Calculations with MACE-MPA-0 in MACE were made for one candidate after another, to find among 13 crystals that contain selenium one with a maximum zone-centre phonon frequency without LO shift of 295.34 cm⁻¹ within 10.00 cm⁻¹. Values of the mean nearest-neighbour distance, taken from earlier calculations, were available for all candidates and are listed below.

| candidate | structure | mean nearest-neighbour distance (Å) |
|---|---|---|
| Na2Bi2SeO3 | Imm2 | 2.3691 |
| In2CuBiSe2 | I-4m2 | 2.6273 |
| Sn2SeS | Pmmn | 2.9362 |
| MgAlGaSe4 | R3m | 2.4965 |
| Ge2Sn4Se3S3 | P2/m | 2.8823 |
| AlAuSeO | P4/nmm | 2.2610 |
| Mg5ZnSe6 | Cmmm | 2.7329 |
| Pb3SeO2 | I4/mmm | 2.5419 |
| KYHf2Se6 | Amm2 | 2.7269 |
| Hf4SeS7 | R3m | 2.5616 |
| Hg2Pb3Se5 | C2/m | 2.9200 |
| Mg5SeS4 | Cm | 2.4834 |
| GeSb2Se4 | I-4m2 | 2.8201 |

For crystals that contain selenium, earlier results showed that the maximum zone-centre phonon frequency without LO shift was mostly lower where the mean nearest-neighbour distance was larger. The search made use of this.

GeSb2Se4 was calculated first and gave 142.25 cm⁻¹.

A result that low called for a smaller mean nearest-neighbour distance. The next candidate, Pb3SeO2, with a mean nearest-neighbour distance of 2.5419 Å, gave 263.52 cm⁻¹.

A linear estimate from the last two results placed the target near a mean nearest-neighbour distance of 2.4689 Å. The closest remaining candidate was Mg5SeS4, at 2.4834 Å, which gave 342.13 cm⁻¹.

The linear estimate from the last two results pointed to a mean nearest-neighbour distance of about 2.5182 Å, and MgAlGaSe4, whose mean nearest-neighbour distance was 2.4965 Å, came closest of the remaining crystals. It gave 339.77 cm⁻¹.

The search was stopped at this point. Judged by the results and by the rule behind the search, the crystal sought should have had a mean nearest-neighbour distance from 2.4965 Å to 2.5419 Å. None of the untried candidates lay within these bounds. The closest value recorded, 263.52 cm⁻¹, belonged to Pb3SeO2.